At which pressure does the maximum zone-centre phonon frequency without LO shift of BaClF (P4/nmm) reach 286 cm⁻¹, within 2 cm⁻¹? We answer this with PET-OMAD-S calculations in UPET. The available runs cover 0, 1.5, 3 and 6 GPa and no other settings.

We start at 0 GPa and obtain 276 cm⁻¹. Because the first run already sits at an extreme setting and its value is too low, the search can only move in one direction. The next run takes 3 GPa and yields 296 cm⁻¹. A straight line through the two latest results meets the target near 1.5 GPa, so the next run uses 1.5 GPa and returns 286 cm⁻¹. That is within the tolerance, which ends the search after three runs.

The table below gives each run in turn, in the order in which it was made.

```json
[
  {"pressure (GPa)": 0, "max. phonon at Γ, no LO shift (cm⁻¹)": 276},
  {"pressure (GPa)": 3, "max. phonon at Γ, no LO shift (cm⁻¹)": 296},
  {"pressure (GPa)": 1.5, "max. phonon at Γ, no LO shift (cm⁻¹)": 286}
]
```